For Li2CuBi (Heusler), which pressure gives a lattice parameter a of 6.10 Å, within 0.02 Å? I find out by running PBEsol calculations in VASP 6.6.1. For this exercise, runs are possible at 0, 4, 8, 12 and 16 GPa only.

My first run, at 0 GPa, gives 6.41 Å. The value so far is too high. Since pressure usually shortens the lattice parameters, I know which side to search on, and I try 4 GPa next. It gives 6.25 Å. The linear estimate from the last two runs is about 7.8 GPa. I use 8 GPa, the nearest available setting, which gives 6.13 Å. I moved in the right direction but fell short, so the next run is at 16 GPa, further on. It gives 5.96 Å. The target lies between the results at 8 GPa and 16 GPa, so I try 12 GPa, which lies between them. It gives 6.04 Å. The target of 6.10 Å falls between the results of the neighbouring settings 8 GPa and 12 GPa, and neither lies within the tolerance. So I end without a match and note 8 GPa as the closest, with 6.13 Å. Drawing a straight line between the two results, I estimate about 9.3 GPa.